Screening crystals of three elements for a wanted minimum direct gap

We are looking for a crystal among 14 crystals of three elements with a minimum direct gap of 1.826 eV, give or take 0.060 eV. Each candidate is calculated in turn with HSE06 in VASP 6.6.1. The structures used here come from an earlier relaxation with rVV10. We already have the mean atomic mass for each candidate, so we list it here:

```
candidate	structure	mean atomic mass (u)
W3MoS8	P-6m2	75.33
Mo4TeS7	P3m1	61.32
CdSn5O6	Pm	66.83
W3MoSe8	P-6m2	106.60
SnPbO2	I-4m2	89.48
Pb2SeS	P4/nmm	131.36
HfIn2Se3	P2_1/m	107.51
Mo4Te7Se	Pm	113.00
W4Te7Se	Pm	142.29
Ga2Ge2O5	P-3m1	40.52
AlBN2	P-6m2	16.45
W3MoO8	P-6m2	64.62
Sc2Ge2Te5	P-3m1	97.02
SnPbO2	Cmc2_1	89.48
```

The choice is guided by a trend seen in earlier results for crystals of three elements: the ones with a higher mean atomic mass mostly have a smaller minimum direct gap.

Starting with AlBN2, we get 3.668 eV. The result is above the target, so we move to a higher mean atomic mass and try W3MoSe8, at 106.60 u. It gives 1.550 eV. A linear estimate based on the last two results lands at a mean atomic mass of about 94.85 u. The nearest remaining candidate, Sc2Ge2Te5 (97.02 u), gives 1.151 eV. The result for Sc2Ge2Te5 moved away from the target, against the rule of thumb, so the mean atomic mass is not all that counts here. We carry on with the search. Since that falls short, we go for a lower mean atomic mass. CdSn5O6, with a mean atomic mass of 66.83 u, gives 2.151 eV. A straight line through the last two results puts the target at a mean atomic mass of about 76.64 u. Of the candidates left, W3MoS8 comes nearest (75.33 u), and it gives 1.787 eV. This crystal meets the target of 1.826 eV within the tolerance, and the search ends.